## InSbAsP (R3m): pressure for a specified Fermi velocity

Task: find the pressure at which the Fermi velocity of InSbAsP (R3m) reaches 5.31 ×10⁵ m/s, within 0.07 ×10⁵ m/s. Calculations with LDA in FLEUR MaX-R8.1 answer this. The calculations used structures previously relaxed with r2SCAN+rVV10. Only the following settings are available for runs: 0, 1, 2 and 4 GPa.

A first calculation at 4 GPa yields 5.48 ×10⁵ m/s.

The first run already used a setting at the end of the range, and its value came out too high. That leaves only the settings on one side of it, so the next run uses 2 GPa. It gives 5.12 ×10⁵ m/s.

Look at 2 GPa and 4 GPa. No other setting lies between them. The target of 5.31 ×10⁵ m/s falls between their results. But both results miss the tolerance. So the search ends with 4 GPa as the closest, at 5.48 ×10⁵ m/s. Drawing a straight line between the two results gives about 3.1 GPa.